I look for a minimum direct gap of 2.3 eV, within 0.1 eV, among 12 crystals of space group Pm. The calculations are done with rev-vdW-DF2 in Quantum ESPRESSO, one crystal at a time.

For every candidate the mean atomic mass is known in advance, as the following table shows.

| candidate | mean atomic mass (u) |
|---|---|
| Pb8Te3Se4S | 149.27 |
| GeSnPb2S4 | 91.75 |
| WMoO6 | 46.97 |
| AlB3N4 | 14.43 |
| Ge4Te3Se | 94.04 |
| W3MoSe3S5 | 87.06 |
| WMo3Te4Se4 | 108.16 |
| Ge4SeS3 | 58.21 |
| Ga3SbTe4Se2 | 99.93 |
| WMoBr4O4 | 66.34 |
| Mg2ZnSn3O6 | 47.18 |
| Ge2Sn2TeS3 | 75.81 |

Within crystals of space group Pm, earlier results point to a trend: the mean atomic mass and the minimum direct gap mostly move in opposite directions. I choose the next candidate with this in mind. Starting with Ga3SbTe4Se2, I get 0.5 eV. The result is too low. The next candidate should have a lower mean atomic mass, so I take WMoO6, with 46.97 u, and obtain 2.3 eV. This is near enough to 2.3 eV, and I take this crystal as the one sought.